Using the unnamed code with PBE+D3(BJ), we vary the biaxial strain in the (0001) plane for WS2 (R3m) until its volume per atom comes to 17.01 Å³, within 0.03 Å³. The setting can take the values -2.25, -1.5, -0.75 and 0 %, and runs at intermediate settings are not possible.

The first run, at −0.75 %, gives 17.19 Å³. Setting −1.5 % is tried next and gives 17.00 Å³. The choice follows from the last result being too high, since stretching a crystal usually gives it more volume. At −1.5 % the result, 17.00 Å³, is close enough to 17.01 Å³. That ends the search after two runs. Between the calculated points, 17.01 Å³ itself would fall at roughly −1.461 %.